We run CP2K with PBE on AlIn3As3P (Pm) and change the pressure until the minimum direct gap lands on 0.37 eV, within 0.02 eV. Here the calculations cover 1.5, 3, 4.5 and 6 GPa and no other settings.

At 4.5 GPa, our first calculation gives 0.50 eV. That is too high, and one run doesn't tell us which way to go, so we try 1.5 GPa next, which gives 0.26 eV.

We take a linear estimate through the last two runs: about 2.9 GPa. The nearest available setting, 3 GPa, gives 0.38 eV. Close enough: the result sits within the tolerance, so the search ends here.